Finding the share of In replaced by Ga that gives InTe (I4/mcm) a chosen maximum zone-centre vibration frequency

For InTe (I4/mcm), we search for the share of In replaced by Ga that brings the maximum zone-centre vibration frequency to 195.5 cm⁻¹, accepting any result within 2.0 cm⁻¹. All runs use MACE-MPA-0 in MACE 0.3.16. Runs are available at 0, 25, 50, 75 and 100 % and at no other settings.

We begin at 100 % and obtain 214.2 cm⁻¹. With the first run at a limit of the range and its value too high, the remaining choices all lie on one side. The run at 50 % yields 195.1 cm⁻¹. The result is close enough to the target of 195.5 cm⁻¹, and no further runs are needed. An interpolation between the runs suggests that the value would be exactly 195.5 cm⁻¹ at about 51.0 %.